We want a crystal among 15 crystals of three elements whose effective hole mass is 0.365 mₑ to within 0.090 mₑ. Each candidate is calculated separately with PBEsol in GPAW.

Earlier calculations give the band gap of each candidate:

```
candidate          band gap (eV)
TaSbO4 (Cmmm)              0.752
NaLi5Bi2 (P3m1)            0.521
CaMg2N2 (P-3m1)            2.132
GeSnO4 (Pmn2_1)            0.973
LuTaO4 (Pc)                3.525
NaLi5Sb2 (P3m1)            0.596
PbTiO3 (Amm2)              1.833
LuTaO4 (I-4m2)             2.534
SrSnO2 (P2_1/c)            1.535
MgTiS3 (R-3)               0.769
CsAuSe (Cmcm)              1.623
Al5GaAs6 (Pmm2)            1.323
NaBiS2 (I4_1/amd)          0.721
Si3SnC4 (P-43m)            1.678
AlInS3 (R32)               1.493
```

Earlier results for crystals of three elements show that those with a larger band gap mostly have a larger effective hole mass. This guides the choice.

We begin with TaSbO4. Its effective hole mass comes out as 1.257 mₑ. Since the value exceeds the target, we pick NaLi5Bi2, with a smaller band gap of 0.521 eV. Its result is 0.202 mₑ. The last two results, joined by a straight line, point to a band gap of roughly 0.557 eV. Among those left, NaLi5Sb2 is closest at 0.596 eV, and its result is 0.422 mₑ. This crystal is the one that was looked for, so the search ends after three runs.